Among 9 chlorine-doped crystals, one with a substitution energy of 0.81 eV to within 0.20 eV was sought. Candidates were calculated one at a time with PBE in VASP.

The distance to the site's neighbours of each candidate, known from earlier calculations, is listed in the following table.

```
candidate  crystal structure                                                             defect  mean distance to neighbours (Å)
NbMoCN                  P3m1                                         Cl-doped, cell of 36 atoms                           2.3831
Hf2CN                 P4/mmm                                         Cl-doped, cell of 32 atoms                           2.5241
InTe               rock salt                                         Cl-doped, cell of 32 atoms                           3.1785
HfC                rock salt                                         Cl-doped, cell of 32 atoms                           2.5121
CdCu2GeS4             Pmn2_1                                         Cl-doped, cell of 32 atoms                           2.6002
KAuF4                 I4/mcm                                         Cl-doped, cell of 24 atoms                           2.2443
Cs4SnS4                P-43m                                         Cl-doped, cell of 36 atoms                           3.4452
ScS                     R-3m  Cl-doped, +3% biaxial strain in the (111) plane, cell of 32 atoms                           2.8452
ZrSO                   P2_13                                         Cl-doped, cell of 24 atoms                           2.9486
```

For chlorine-doped crystals, earlier results indicate that the substitution energy is mostly lower where the distance to the site's neighbours is larger. This relation was used to choose candidates. The search opens with Cl-doped NbMoCN, whose substitution energy comes out at 4.27 eV. As the value is above the target, Cl-doped InTe is chosen next for its larger distance to the site's neighbours of 3.1785 Å, and it gives −0.59 eV. The linear estimate based on the last two results is a distance to the site's neighbours of about 2.9494 Å. Of the candidates not yet calculated, Cl-doped ZrSO (2.9486 Å) lies nearest and yields 0.69 eV. The search thus ends with this crystal, which meets the target within the tolerance.